### Selection of a crystal by density among crystals of space group Cm that contain sulfur

The task is to find which of 9 crystals of space group Cm that contain sulfur has a density of 4.1 g/cm³, within 0.1 g/cm³. The density is calculated for one candidate at a time with PBE in the unnamed plane-wave code. For all candidates the mean atomic mass is available in advance:

```
candidate,mean atomic mass (u)
Sn3PbS4,86
Zn9BeCd2S12,50
ZnBe2SO3,23
MgS,28
ZnS,49
Sn4SeS3,81
Sn2PbS3,90
Ta2SN4,64
Zr2S3,56
```

Among crystals of space group Cm that contain sulfur, a higher mean atomic mass has mostly been found together with a higher density in earlier results. This trend is used to select candidates.

1. For ZnBe2SO3, the first candidate, the calculated density is 2.8 g/cm³.
2. Below target. Next is ZnS, with a higher mean atomic mass (49 u). Result: 4.0 g/cm³.

This meets the target of 4.1 g/cm³, so the search ends with this crystal after two runs.